For 13 crystals of three elements I look for a band gap of 0.901 eV, allowing 0.200 eV. The band gap is calculated in VASP 6.6.1 with mBJ, one candidate after another. The structures used here had been relaxed beforehand with r2SCAN, not with the method of the calculations themselves.

Known beforehand is the mean atomic mass of each candidate. It is listed here.

```
candidate                  mean atomic mass (u)
TlAgS (Pnma)                                115
Si2GeO6 (C222)                               25
LuVSe4 (I4_1/amd)                            90
LaAlO3 (R3m)                                 43
Zn5Cd3O8 (Pm)                                50
NbCuO3 (R-3)                                 41
Mg3SeS2 (R3)                                 36
BaMnO3 (R3m)                                 48
HfGeO3 (cubic perovskite)                    60
ZnCdTe2 (P3m1)                              108
Si7GeC8 (F-43m)                              23
BNO4 (P3_121)                                15
GeSe2O6 (P2_1/c)                             36
```

I choose candidates with the help of earlier results for crystals of three elements: in these, the mean atomic mass and the band gap mostly move in opposite directions, so a higher mean atomic mass points to a smaller band gap. ZnCdTe2 comes first and gives 1.868 eV. That is too high, so I turn to a crystal with a higher mean atomic mass: TlAgS, whose mean atomic mass is 115 u. It gives 0.952 eV. This is the crystal I was looking for.